What we want is the biaxial strain in the (001) plane at which CoH2SeO5 (C2/c) has a mean nearest-neighbour distance of 1.4920 Å, give or take 0.0003 Å. To find it, we run PET-OMat-S calculations in UPET 0.3.1. Before guessing, remember that the setting can only be -3, -2, -1 and 0 %, because those are the runs we are able to do.

First we try −2 %, which gives 1.4884 Å. We are too low at this point. The physics helps here: stretching a crystal usually moves its atoms apart. So we move to 0 %, and that gives 1.4929 Å. So the target lies between the results at −2 % and 0 %, and we try −1 %, in between. That gives 1.4921 Å. Close enough to 1.4920 Å, and the search ends after three runs.